# Finding the pressure that gives B2AsN (P-4m2) a chosen volume per atom

The pressure is varied until the volume per atom of B2AsN (P-4m2), calculated with r2SCAN in VASP 6.6.1, lies within 0.020 Å³ of 9.265 Å³. Calculations are available only at 0, 3, 6 and 9 GPa.

The search starts at 0 GPa, which gives 9.571 Å³. The value so far is too high. Since pressure lowers the volume per atom, the next setting is 6 GPa, which gives 9.311 Å³. Since the last step fell short, the search moves on to 9 GPa, which gives 9.193 Å³. No setting meets the target of 9.265 Å³. It lies between the results for 6 GPa and 9 GPa, and the closer of these is 6 GPa with 9.311 Å³. Linear interpolation places the target near 7.2 GPa.